We searched 8 crystals that contain gallium for a minimum direct gap of 1.465 eV within 0.050 eV, running LDA in GPAW with local orbitals on one candidate at a time. Structural relaxation had been done separately, with PBEsol.

The table gives the mean atomic mass of each candidate, known in advance.

<table>
<tr><th>candidate</th><th>structure</th><th>mean atomic mass (u)</th></tr>
<tr><td>GaPO4</td><td>I-4</td><td>27.45</td></tr>
<tr><td>AlGa2P3</td><td>P3m1</td><td>43.23</td></tr>
<tr><td>MgGaInTe4</td><td>I-4</td><td>102.75</td></tr>
<tr><td>Al3Ga2InAs6</td><td>Pm</td><td>65.40</td></tr>
<tr><td>GaInP2</td><td>Pmn2_1</td><td>61.62</td></tr>
<tr><td>GaAs</td><td>zinc blende</td><td>72.32</td></tr>
<tr><td>Al3Ga2InP6</td><td>Pm</td><td>43.42</td></tr>
<tr><td>Al3Ga2InSb6</td><td>Pm</td><td>88.81</td></tr>
</table>

Earlier results for crystals that contain gallium showed that those with a higher mean atomic mass mostly had a smaller minimum direct gap, and this guided the choice. We started with AlGa2P3, which gave 1.743 eV. The value exceeded the target, so we moved to a higher mean atomic mass and took Al3Ga2InP6 (43.42 u), which gave 1.440 eV. The target of 1.465 eV was met by Al3Ga2InP6, which gave 1.440 eV.